The question is at which biaxial strain in the (111) plane the minimum direct gap of CdTe (zinc blende) reaches 1.13 eV, within 0.01 eV. I answered it with r2SCAN+D3(BJ) calculations in VASP. Runs are possible only at 0, +0.75, +1.5 and +2.25 %.

The first run, at 0 %, gives 1.21 eV. With the first run at the limit of the range giving a value that was too high, every remaining setting lies on one side of it. Next in line was +0.75 %, which gave 1.13 eV. That is close enough to 1.13 eV, so no further runs are needed.